The task is to find, among 9 crystals that contain nickel, one whose longitudinal speed of sound is 6.083 km/s within 0.020 km/s. Calculations use MEAM in LAMMPS 22 Jul 2025, one crystal at a time.

The mean nearest-neighbour distance of each candidate, known from earlier calculations:

```
candidate           mean nearest-neighbour distance (Å)
FeCo4Ni3 (P3m1)                                   2.495
Ni3Cu (Cu3Au type)                                2.506
MnFeNi6 (Pmm2)                                    2.481
CoNi7 (Fm-3m)                                     2.493
AlNi (P4/mmm)                                     2.492
MnFeNi6 (P4/mmm)                                  2.508
Ni2Pd (Immm)                                      2.569
Fe3Co2Ni7 (P2/m)                                  2.505
Ni7Pd (P2/m)                                      2.501
```

Earlier results show a pattern for crystals that contain nickel. Those with a larger mean nearest-neighbour distance mostly have a lower longitudinal speed of sound, which guides the next pick.

The first candidate is MnFeNi6 (P4/mmm). Its longitudinal speed of sound comes out at 5.830 km/s.

Too low, so next is AlNi, with its smaller mean nearest-neighbour distance (2.492 Å). It comes out at 6.536 km/s.

A linear estimate gives a mean nearest-neighbour distance of about 2.502 Å. The closest remaining candidate is Ni7Pd, at 2.501 Å, with 5.673 km/s.

On a straight line through the last two points, the target lies near a mean nearest-neighbour distance of 2.497 Å. FeCo4Ni3 (2.495 Å) is nearest and yields 6.091 km/s.

That matches the target of 6.083 km/s, so this is the crystal sought. The search ends after four runs.